## Screening crystals that contain cobalt for a target density

The question here is which of 13 crystals that contain cobalt has a density of 10.2 g/cm³, to within 0.2 g/cm³. I calculated the density of the candidates one after another with r2SCAN-L, using VASP 6.6.1. For all candidates the mean atomic mass is available beforehand. I list it in the following table.

\begin{tabular}{lr}
\hline
candidate & mean atomic mass (u) \\
\hline
CoSi2 (fluorite) & 38.4 \\
Co6NiPd (Pmm2) & 64.8 \\
HfVCo2 (P4/mmm) & 86.8 \\
GaCo (CsCl type) & 64.3 \\
CoNiO2 (R-3m) & 37.4 \\
Hf3VCo4 (Im-3m) & 102.8 \\
HfCo (CsCl type) & 118.7 \\
HfV3Co4 (Im-3m) & 70.9 \\
Co6PdRu (Pmm2) & 70.1 \\
Co2IrSn3 (Cmmm) & 111.0 \\
MnCoRhGe (F-43m) & 72.4 \\
MnCoIrGe (F-43m) & 94.7 \\
MnCoAuGe (F-43m) & 95.9 \\
\hline
\end{tabular}

Within crystals that contain cobalt, earlier calculations show that the density mostly rises together with the mean atomic mass, such that a higher mean atomic mass means a higher density. The search followed this trend. I began with MnCoAuGe and found a density of 10.6 g/cm³. Since the result is above the target, the next candidate was MnCoIrGe, with a lower mean atomic mass of 94.7 u. This gave 12.0 g/cm³. The calculation for MnCoIrGe departs from the rule of thumb, moving away from the target. Other factors besides the mean atomic mass evidently play a role. I proceeded with the search. With the result too high, I selected MnCoRhGe, which has a lower mean atomic mass of 72.4 u. It yielded 9.3 g/cm³. A linear estimate from the last two results places the target near a mean atomic mass of 79.8 u. The nearest remaining candidate is HfVCo2, with 86.8 u, which gave 10.3 g/cm³. The crystal thus meets the criterion, and the search was complete after four runs.